Identifying which of the crystals that contain oxygen meets a set shear modulus

Calculations with PBEsol in Quantum ESPRESSO were run on one candidate at a time to find which of 13 crystals that contain oxygen had a shear modulus of 103.81 GPa, within 4.00 GPa. Earlier calculations had already given formation energy for every candidate. These values are listed below.

<table>
<tr><th>candidate</th><th>structure</th><th>formation energy (eV/atom)</th></tr>
<tr><td>LiAlGeO4</td><td>I-4</td><td>−2.301</td></tr>
<tr><td>LiTiO2</td><td>P4/mmm</td><td>−2.728</td></tr>
<tr><td>Li2MoO4</td><td>spinel</td><td>−2.201</td></tr>
<tr><td>PbZrO3</td><td>cubic perovskite</td><td>−2.506</td></tr>
<tr><td>CaLaAlO4</td><td>I4mm</td><td>−3.287</td></tr>
<tr><td>MgZn5O6</td><td>P31m</td><td>−1.675</td></tr>
<tr><td>NaLiN2O6</td><td>R-3</td><td>−1.080</td></tr>
<tr><td>Ca2MgO3</td><td>P-3m1</td><td>−2.905</td></tr>
<tr><td>Mg2TiSnO6</td><td>R3</td><td>−2.566</td></tr>
<tr><td>Zn3CdO4</td><td>R-3m</td><td>−1.260</td></tr>
<tr><td>KNaTaNbO6</td><td>Pmmm</td><td>−2.654</td></tr>
<tr><td>Na2ScH4ClO4</td><td>P4/nmm</td><td>−1.766</td></tr>
<tr><td>Sr2ZrTiO6</td><td>P4/mmm</td><td>−3.296</td></tr>
</table>

Candidates were picked using a trend seen in earlier results for crystals that contain oxygen, where those with a higher formation energy mostly showed a lower shear modulus.

Starting with Mg2TiSnO6, the result was 79.43 GPa.

The result was below the target, so the next candidate had a lower formation energy. This was Ca2MgO3 (−2.905 eV/atom), which gave 80.92 GPa.

Being too low, the value called for a crystal with a lower formation energy. Sr2ZrTiO6, at −3.296 eV/atom, was chosen and gave 103.95 GPa.

With a result within the tolerance around the target of 103.81 GPa, this crystal was taken as the match after three runs.